The aim was a band gap of 1.20 eV for GaAs (zinc blende), within 0.04 eV, by varying the thickness of a film with (110) faces. Calculations used revPBE+D3 in SIESTA. The crystal structures had been relaxed beforehand with PBE. Only 4.1, 8.2, 12.2 and 16.3 Å are available as settings for the runs.

At 4.1 Å, the result is 1.69 eV.

Since the first run used an extreme setting and came out too high, the search could only continue in one direction. 12.2 Å was next and gave 1.05 eV.

The target lies between the results at 4.1 Å and 12.2 Å. The next run is at 8.2 Å, between the two. It gives 1.21 eV.

The result is close enough to 1.20 eV, so no further runs were needed.

The table below lists all runs in the order in which they were made.

```
thickness (Å)  band gap (eV)
4.1                     1.69
12.2                    1.05
8.2                     1.21
```